Finding the biaxial strain in the (010) plane at which Al3InO6 (Cm) reaches a given density

Consider Al3InO6 (Cm). Calculations with MACE-MPA-0 in MACE 0.3.16 are used to find the biaxial strain in the (010) plane at which its density equals 4.301 g/cm³, to within 0.008 g/cm³. We are restricted to the settings 0, +0.8, +1.6 and +2.4 %, and no other runs can be performed.

Starting at 0 %, we find 4.452 g/cm³.

So far the value is too high. Since stretching a crystal usually lowers its density, the next setting should lie on the side that corrects this, and we therefore try +1.6 %, which gives 4.351 g/cm³.

Drawing a straight line through the last two results, we expect the target near +2.39 %. We therefore run at +2.4 %, the closest setting available, and obtain 4.300 g/cm³.

This falls within the tolerance, and with it the search ends after three runs in all.

The table below lists all the runs described above, in the order in which they were made.

| strain (%) | density (g/cm³) |
|---|---|
| 0 | 4.452 |
| 1.6 | 4.351 |
| 2.4 | 4.300 |